At which pressure does the mean nearest-neighbour distance of Zr3Fe4Sb2 (P-62m) reach 2.4612 Å, within 0.0010 Å? To answer this I ran calculations with PET-OMAD-S in UPET 0.3.1. Only the settings 0, 1.5, 3, 4.5 and 6 GPa can be run, and no values in between.

A first run at 0 GPa gave a value of 2.4671 Å. It is known that pressure usually brings the atoms closer together. As the value was too high, the next run used 1.5 GPa, and the result was 2.4614 Å. With this result the target is met within the tolerance, after two runs.